The question here is at which biaxial strain in the (001) plane the density of Fe2CoCu (P2/m) reaches 8.04 g/cm³, within 0.02 g/cm³. We answer it with PBE calculations in VASP. Runs can be done at 0, +1.2, +2.4 and +3.6 %, but not at any setting in between or beyond.

At +3.6 %, the first result is 7.99 g/cm³. Physics helps here: stretching a crystal usually lowers its density. As the current value is too low, we move to +1.2 %. The result is 8.25 g/cm³. The target lies between the results at +1.2 % and +3.6 %, so the next run is at +2.4 %, between the two. It gives 8.11 g/cm³. We stop here without a hit. The results for +2.4 % and +3.6 % bracket 8.04 g/cm³, and no setting lies between these two. Neither is within the tolerance. The closer one is +3.6 %, giving 7.99 g/cm³, and a straight-line estimate puts the target at about +3.1 %.